At which strain along [110] under uniaxial stress does the volume per atom of BaBiBrO2 (I4mm) reach 21.780 Å³, within 0.020 Å³? PET-OMAD-S calculations in UPET are used to find out. The accessible settings are limited to -2, -1, 0, +1 and +2 %.

Starting from 0 % gives 22.026 Å³.

The current value is too high. It is known that stretching a crystal usually gives it more volume. Accordingly, -2 % comes next and yields 21.791 Å³. With the result this close to 21.780 Å³, within the tolerance, no further runs are needed. The search took two runs.